# Which of the crystals that contain zinc has the wanted band gap

Goal: among 12 crystals that contain zinc, one with a band gap of 1.81 eV, within 0.10 eV. The band gap is calculated per candidate with HSE06 in VASP.

Below, the candidates are listed with their known mean atomic mass.

| candidate | structure | mean atomic mass (u) |
|---|---|---|
| Mg3ZnC4N8 | C2 | 19 |
| ZnCdTe2 | Pmc2_1 | 108 |
| ZnCu2GeSe2S2 | C2 | 61 |
| ZnIn2Se4 | P-42m | 87 |
| ZnBeGaCuS4 | I-4 | 42 |
| ZnSnPbSe3 | P3m1 | 105 |
| ZnHg2PbSe4 | R3m | 124 |
| ZnCu3S4 | P-43m | 48 |
| Zn2PbO4 | Cmmm | 57 |
| MgZn2CdS4 | I-42m | 49 |
| MgZnSe2 | I-42d | 62 |
| Zn2Si2AsP3 | C2 | 44 |

Earlier results for crystals that contain zinc show that those with a higher mean atomic mass mostly have a smaller band gap. This guides the choice of the next candidate.

Starting with MgZn2CdS4, we get 3.19 eV. The result exceeds the target. We pick a crystal with a higher mean atomic mass, MgZnSe2 at 62 u, and obtain 2.99 eV. We need a lower value and therefore a higher mean atomic mass. The next candidate, ZnIn2Se4 (87 u), yields 1.85 eV. This is the crystal the search was looking for.